**Crystals of space group R3m screened for a target transverse speed of sound**

There are 14 crystals of space group R3m to choose from. We look for one with a transverse speed of sound of 2.6 km/s, within 0.1 km/s. The transverse speed of sound is calculated with PET-OMat-S in UPET, one candidate at a time. The table below lists the volume per atom of each candidate from earlier calculations.

```
candidate       volume per atom (Å³)
Co2Cu2Ag                       12.75
CaLi4MgSi2                     18.94
Ga4In4Bi3SbAs4                 31.10
Ga2In3As2P3                    25.40
Al4GaAs5                       23.60
B7Sb2As2P3                     14.25
MgZn2Cd2S5                     23.10
Ga3InBAs5                      22.89
MgCu4SeS4                      19.26
ZnCd4Te3S2                     30.71
Cd5Se4S                        29.12
CdTe                           36.38
Al4InSb5                       31.41
Al7As3P4                       21.97
```

Earlier data on crystals of space group R3m help here. In these, the transverse speed of sound is mostly lower where the volume per atom is larger. This tells us which candidate to try. The first candidate is Al4GaAs5. Its transverse speed of sound comes out as 3.2 km/s. The last result is too high. We therefore try Cd5Se4S, whose volume per atom of 29.12 Å³ is larger. This gives 1.7 km/s. A straight line through the last two results puts the target at a volume per atom of about 25.81 Å³. Of the remaining candidates, Ga2In3As2P3 comes nearest, with 25.40 Å³. It gives 2.6 km/s. The result is close enough to the target. This crystal is the answer.